## A search among crystals of space group P-4m2 for a chosen basal-plane lattice thermal conductivity at 300 K

Which of 9 crystals of space group P-4m2 has a basal-plane lattice thermal conductivity at 300 K of 11.03 W/(m K), within 1.00 W/(m K)? To find out, I calculated the basal-plane lattice thermal conductivity at 300 K of the candidates one at a time with PET-OMat-S+D3(BJ) in UPET.

The mean atomic mass is already known for every candidate and is listed below:

```
candidate  mean atomic mass (u)
GaAlSb2                      85
BeCdSe2                      70
Zn3CdS4                      55
Zn3CdO4                      47
AlGaIn2P4                    56
MgZnTe2                      86
Al2SbP                       52
Zn3CdSe4                     78
ZnCdTe2                     108
```

Earlier results for crystals of space group P-4m2 show that those with a higher mean atomic mass mostly have a lower basal-plane lattice thermal conductivity at 300 K. I used this to guide the choice of candidates. The first calculation, for AlGaIn2P4, gave 38.86 W/(m K). The result being too high, the next candidate was ZnCdTe2, which has a higher mean atomic mass (108 u). It gave 5.67 W/(m K). This value is too low. A lower mean atomic mass was called for, so I chose MgZnTe2, at 86 u, which gave 10.68 W/(m K). This is the crystal sought. The search took three runs in total.